Here the question is which of 10 crystals of space group I2_12_12_1 that contain arsenic reaches a bulk modulus of 46 GPa, within 1 GPa. The candidates are calculated with PET-OMAD-S in UPET, one at a time.

The table below lists the mean nearest-neighbour distance of each candidate, taken from earlier calculations.

```
candidate  mean nearest-neighbour distance (Å)
ZnSiSbAs                                  2.46
AlGaSbAs                                  2.51
MgSiAsP                                   2.35
MgGeAsP                                   2.41
MgGeSbAs                                  2.55
GaInAsN                                   2.16
AlGaBiAs                                  2.54
AlGaAsP                                   2.39
CdSiAsP                                   2.36
MgSiSbAs                                  2.49
```

Among crystals of space group I2_12_12_1 that contain arsenic, earlier results show a general pattern: where the mean nearest-neighbour distance is larger, the bulk modulus is mostly lower. This helps guide the search. We begin with AlGaBiAs. Its bulk modulus comes out as 51 GPa. This is too high, so a crystal with a larger mean nearest-neighbour distance comes next: MgGeSbAs, with 2.55 Å. It gives 46 GPa. With this result the search ends: this crystal is the one that was looked for.